Picking a candidate from crystals of space group P4/mmm that contain platinum with a given minimum optical phonon frequency

The question is which of 8 crystals of space group P4/mmm that contain platinum has a minimum optical phonon frequency of 100.13 cm⁻¹, within 2.00 cm⁻¹. The minimum optical phonon frequency is calculated with PBE in VASP 6.6.1, one candidate at a time. The volume per atom of every candidate is available from previous calculations, listed below.

```
candidate   volume per atom (Å³)
CoPt                        13.5
Fe2Co2NiPt                  12.2
Al2PtRh                     14.1
Fe2PdPt                     13.9
K2PtCl4                     30.8
NiPt2Ru                     14.0
Zn2PdPt                     14.5
LaZnPt2                     19.6
```

Among crystals of space group P4/mmm that contain platinum, a larger volume per atom has mostly gone together with a lower minimum optical phonon frequency in earlier results, and we can use that to pick candidates. The calculation for CoPt, the first candidate, gives 150.24 cm⁻¹. To bring the value down, the next candidate needs a larger volume per atom. That is LaZnPt2, with 19.6 Å³, which gives 53.86 cm⁻¹. Drawing a straight line through the last two points, the target sits near a volume per atom of 16.7 Å³. The closest remaining crystal is Zn2PdPt, at 14.5 Å³, which gives 100.95 cm⁻¹. So this crystal is the one, found after three runs.